Screening crystals of space group Cmcm by volume per atom

I look among 10 crystals of space group Cmcm for one with a volume per atom of 9.3 Å³ within 0.6 Å³, calculating each candidate in turn with PBEsol in GPAW. Below, the candidates are listed with their known mean atomic mass.

```
candidate  mean atomic mass (u)
HfPb2                     197.6
LiBi2                     141.6
MgGeO3                     29.0
ZnCu2                      64.2
BaZnSO                     62.7
InSb                      118.3
NaBCl4                     29.3
Sn2IF3                     70.2
K2TeOF4                    37.2
Pd                        106.4
```

I chose candidates with this in mind: among crystals of space group Cmcm, earlier results show that the volume per atom is mostly larger where the mean atomic mass is higher. Starting with Pd, I obtain a volume per atom of 15.3 Å³. To bring the value down, I pick BaZnSO, with a lower mean atomic mass (62.7 u), and get 19.1 Å³. The result for BaZnSO moved away from the target, against the rule of thumb, so the mean atomic mass is not all that counts. I continue the search. Since the value is above the target, I choose NaBCl4, whose mean atomic mass is lower at 29.3 u. Its result is 24.0 Å³. Contrary to the rule of thumb, NaBCl4 took the value further from the target. The mean atomic mass clearly does not decide everything, and I go on. Since the value is above the target, I choose MgGeO3, whose mean atomic mass is lower at 29.0 u. Its result is 9.2 Å³. This crystal meets the target of 9.3 Å³, which ends the search.